Screening point defects in crystals that contain aluminium for a target substitution energy

This memo tracks a search over 9 point defects in crystals that contain aluminium. Target substitution energy: 1.294 eV, within 0.200 eV. Runs use PBE in VASP, one crystal at a time. Change in volume per atom for each candidate, known from earlier calculations:

```
candidate,crystal structure,defect,change in volume (%)
BaAl2P2,P6_3/mmc,"As-doped, cell of 30 atoms",0.77
Al2CuAgO4,P-6m2,"N-doped, cell of 32 atoms",0.41
Li2Al3AgO6,C2/m,"Zn-doped, cell of 36 atoms",2.89
AlP,Imm2,"Te-doped, +0.8% biaxial strain in the (110) plane, cell of 32 atoms",0.90
Al2GaInN4,P3m1,"Mg-doped, cell of 32 atoms",-1.67
TiAl,P-3m1,"V-doped, cell of 36 atoms",-0.74
Al4In4Sb3AsP4,R3m,"Pb-doped, cell of 32 atoms",1.51
TiNb3Al2C2,P3m1,"N-doped, cell of 32 atoms",-0.45
Al5CoAg2,P-3m1,"Zn-doped, cell of 32 atoms",-0.30
```

Earlier results for point defects in crystals that contain aluminium show that a larger change in volume per atom mostly goes with a higher substitution energy. This guides the choice.

First candidate: Mg-doped Al2GaInN4. Its substitution energy is −0.934 eV. The value falls short. A crystal with a larger change in volume per atom should help. Zn-doped Al5CoAg2, at −0.30 %, gives 0.104 eV. The last two results, on a straight line, point to a change in volume per atom of about 1.27 %. Pb-doped Al4In4Sb3AsP4 (1.51 %) is nearest and gives 1.181 eV. This is the crystal that was looked for. The search ends after three runs.